Using G0W0@PBE in VASP, we search for the biaxial strain in the (100) plane at which the band gap of SiGeO4 (Cmmm) comes to 4.849 eV, allowing a deviation of 0.070 eV. The crystal structures used here come from an earlier relaxation with PBEsol. The calculations cover only the settings -2, -1, 0, +1 and +2 %.

The first run, at 0 %, gives 5.545 eV. Too high a value and only one run leave the direction open. A second calculation at +1 % returns 5.196 eV. A straight line through the two latest runs meets the target near +2.0 %. The closest setting on offer is +2 %. It returns 4.844 eV. The result is close enough to the target of 4.849 eV, so no further run is needed.